We look among 12 films that contain gallium for one whose ionisation energy equals 4.680 eV to within 0.030 eV. Each candidate in turn receives a PBE calculation in the unnamed plane-wave code. The following table gives, for every candidate, the band gap known from earlier calculations.

| candidate | crystal structure | film | band gap (eV) |
|---|---|---|---|
| Al2Ga2AsP3(010) | Cm | 7.9 Å | 1.3 |
| GaInBAs3(11-20) | P3m1 | 3.9 Å | 1.5 |
| AlGaCu2O4(11-20) | P-3m1 | 4.4 Å | 0.8 |
| GaIn4P5(11-20) | R3m | 4.2 Å | 1.9 |
| GaCuS2(100) | Pmn2_1 | 7.5 Å | 1.2 |
| GaIn2Sb2As(010) | Cm | 6.7 Å | 0.4 |
| Ca4LiGaAs4(010) | Cm | 8.5 Å | 0.5 |
| Al3GaInAs5(11-20) | R3m | 6.2 Å | 0.4 |
| Al2Ga2AsN3(010) | Cm | 6.8 Å | 1.3 |
| GaAlSb2(11-20) | R3m | 8.8 Å | 0.7 |
| AlGaIn2Sb4(010) | Cm | 9.1 Å | 0.8 |
| Al2GaAs2P(010) | Cm | 4.0 Å | 1.9 |

The choice of candidates draws on earlier results for films that contain gallium: within this group, a higher ionisation energy mostly accompanies a larger band gap.

A first calculation, for Al2Ga2AsN3(010), returns 5.154 eV. Since the result exceeds the target, the next candidate has a smaller band gap. We take AlGaCu2O4(11-20) (0.8 eV) and find 4.712 eV. This result is too high, so we turn to a crystal with a smaller band gap: GaAlSb2(11-20), whose band gap is 0.7 eV. It gives 4.697 eV. This is the crystal the search looks for, and the search ends after three runs.